A wanted mean nearest-neighbour distance within a set of crystals of space group P4/mmm

The task is to find, among 9 crystals of space group P4/mmm, one whose mean nearest-neighbour distance is 2.769 Å to within 0.030 Å. Each candidate is calculated in turn with PBEsol in VASP. We do know one thing in advance: the mean atomic mass of each candidate, listed below.

```
candidate  mean atomic mass (u)
La2TiFeO6                  47.8
K2NbBiO6                   47.6
Ba2VSbO6                   54.3
Ti2CuIr                    87.9
Ta3Al5                     84.7
Fe4Co5Ni                   57.7
CdAuPd6                   118.5
LaGa5Co                    78.1
Lu2MgTiO6                  51.8
```

For crystals of space group P4/mmm, earlier results give a useful rule: the mean atomic mass and the mean nearest-neighbour distance mostly rise together, so a higher mean atomic mass points to a larger mean nearest-neighbour distance. We let this guide the search.

We begin with Ba2VSbO6, which gives 2.170 Å. That is too low, so we turn to a crystal with a higher mean atomic mass: Ti2CuIr, with 87.9 u. It gives 2.637 Å. The result is below the target, so the next candidate should have a higher mean atomic mass. We take CdAuPd6, whose mean atomic mass is 118.5 u, and get 2.779 Å. So this crystal fits the target within the tolerance, and we stop here.